The task is to locate the biaxial strain in the (001) plane at which SnO2 (rutile) reaches a band gap of 0.67 eV, with a tolerance of 0.01 eV. Calculations were done with PBEsol in Elk 10.4.9. Only the following settings can be checked: 0, +1, +2 and +3 %.

The first run, at 0 %, gives 0.89 eV. Run one was made at the end of the range and returned too high a value. That leaves settings on one side only. +2 % comes next and gives 0.73 eV.

The next setting comes from a straight line through the last two runs, which hits the target at roughly +2.7 %. Nearest available is +3 %, with 0.67 eV. The result meets the target (0.67 eV) within tolerance. Search complete.